# Tuning the volume per atom of KNaH2S2 (Pm) by biaxial strain in the (001) plane

The volume per atom of KNaH2S2 (Pm) should come to 21.28 Å³, within 0.03 Å³. The biaxial strain in the (001) plane that achieves this is sought with PET-OMat-S in UPET. The available settings are -1.5, -1, -0.5 and 0 %, and nothing in between can be run.

Starting at 0 % yields 21.63 Å³.

So far the result is too high, and stretching a crystal usually gives it more volume. That points to −1 %, which gives 21.30 Å³.

That is within the tolerance of the target, so the search ends.